For AlB7N8 (P-6m2), the pressure is sought at which the band gap comes to 2.08 eV (within 0.04 eV). The runs use PBE+D3(BJ) in Quantum ESPRESSO. Runs are possible only at the following settings: 0, 1.5, 3 and 6 GPa.

The first run, at 0 GPa, gives 2.34 eV. An extreme setting was tried first, and its value is too high. The search therefore moves to the remaining side, starting with 3 GPa, which yields 1.90 eV. By a straight line through the last two points, the target lies at about 1.8 GPa. 1.5 GPa is nearest and gives 2.08 eV. The result is close enough to 2.08 eV, and the search is complete after three runs.